The question is at which biaxial strain in the (001) plane the volume per atom of Mg3ZnO4 (P4/mmm) reaches 9.32 Å³, within 0.01 Å³. Calculations with rigid-ion Morse in LAMMPS are used to answer it. Calculations are available only at -2.4, -1.6, -0.8 and 0 %.

The first setting tried is 0 %. It gives 9.41 Å³.

Because stretching a crystal usually gives it more volume, the search can respond to a value that is too high in a definite way. It continues with -0.8 %. That run gives 9.32 Å³. This meets the target of 9.32 Å³ within the tolerance. Two runs were needed in total.